Among 12 films that contain aluminium, the one with an ionisation energy of 6.2 eV, within 0.1 eV, is sought. The ionisation energy is calculated with PBEsol+D3 in SIESTA 5.4.2 for one candidate at a time. Relaxed structures from PBE served as input for the calculations reported here. Earlier calculations provide the band gap for each candidate. These values are collected below.

```
candidate         crystal structure    film  band gap (eV)
AlGa5N6(10-10)                 P31m  14.4 Å            2.0
GaAlSb2(11-20)                  R3m  13.2 Å            0.7
AlGa2SbAs2(010)                  Cm   8.4 Å            1.0
AlGaO3(11-20)                   R3c   4.9 Å            1.9
Al2InSb3(11-20)                P3m1   4.5 Å            1.4
InAlN2(11-20)                   R3m   5.0 Å            0.4
LaAlO3(100)                  I4/mcm  10.8 Å            3.7
AlSb(110)               zinc blende  13.2 Å            0.7
AlGa4Sb5(11-20)                 R3m   8.8 Å            0.7
Al2O3(100)                     C2/m  11.6 Å            4.1
AlIn2As2P(11-20)               P3m1   4.2 Å            1.8
AlGa2AsP2(11-20)               P3m1   5.9 Å            0.4
```

Earlier results for films that contain aluminium show that those with a larger band gap mostly have a higher ionisation energy. This is used to guide the choice of candidates.

As the first candidate, AlGa2SbAs2(010) is calculated, and its ionisation energy comes out as 4.9 eV. This result is below the target, so a crystal with a larger band gap is taken next: AlGa5N6(10-10), whose band gap is 2.0 eV. It gives 5.9 eV. The last result falls short of the target. A candidate with a larger band gap is therefore calculated: LaAlO3(100) (3.7 eV), which yields 6.2 eV. This is within the tolerance around the target of 6.2 eV, so this crystal is the one sought. The search is ended after three runs.